This search examines 11 crystals of space group P-3m1 for an elastic constant C13 of 36 GPa, with a tolerance of 7 GPa. Each candidate is calculated individually with PET-OMAD-S, using UPET.

For each candidate, the volume per atom is available from earlier calculations. The values are as follows.

```
candidate  volume per atom (Å³)
Cs2PdC2                    28.2
CuAu2Sn3                   21.0
Na2HgCl3                   23.6
Rb2PdC2                    25.8
Nb4W5                      16.5
K2PdC2                     23.4
Ga3Pt2                     16.3
CdPb2Te3                   31.1
Mg2PbSe2S                  21.9
Ta4W5                      16.5
Na2PdC2                    18.0
```

The choice of candidates is guided by earlier results for crystals of space group P-3m1, in which a larger volume per atom mostly accompanies a lower elastic constant C13.

1. CuAu2Sn3 is calculated first. Its elastic constant C13 is 63 GPa.
2. The value is above the target. A larger volume per atom is therefore sought, and K2PdC2 (23.4 Å³) is calculated next, giving 11 GPa.
3. The last two results, joined by a straight line, point to a volume per atom of about 22.2 Å³. Calculation for the nearest remaining candidate, Mg2PbSe2S with 21.9 Å³, returns 41 GPa.

It is thus the crystal that was sought, and the search ends here.